# Tuning the product of resistivity and mean free path of AlRu (CsCl type) by pressure

The pressure that brings the product of resistivity and mean free path of AlRu (CsCl type) to 5.46 ×10⁻¹⁶ Ω m² ± 0.01 ×10⁻¹⁶ Ω m² is sought, using PBE in VASP. Only the following settings are available for runs: 0, 2.5, 5 and 10 GPa.

Run 1 is at 0 GPa: 5.63 ×10⁻¹⁶ Ω m². The first run already used a setting at the end of the range, and its value came out too high. That leaves only the settings on one side of it, so the next run uses 2.5 GPa. It gives 5.57 ×10⁻¹⁶ Ω m². A straight line through the last two runs reaches the target near 7.1 GPa. The nearest available setting, 5 GPa, gives 5.53 ×10⁻¹⁶ Ω m². A straight-line estimate gives about 9.4 GPa. The nearest setting, 10 GPa, yields 5.46 ×10⁻¹⁶ Ω m². The target is met within the tolerance, which ends the search.